### Which biaxial strain in the (0001) plane gives the wanted density for YCo3 (R-3m)

At which biaxial strain in the (0001) plane does the density of YCo3 (R-3m) equal 8.228 g/cm³, within 0.010 g/cm³? Calculations with PBEsol in VASP settle it. Only -2.4, -1.6, -0.8 and 0 % can be used. Other settings are not available for runs.

At 0 %, the first calculation gives 8.006 g/cm³. So far the result is too low. Since stretching a crystal usually lowers its density, the search moves to -0.8 %. That run gives 8.075 g/cm³.

The last two runs define a straight line. It meets the target near -2.57 %. The run is made at -2.4 %, the nearest setting, and gives 8.222 g/cm³. That is close enough to 8.228 g/cm³. No further runs are needed.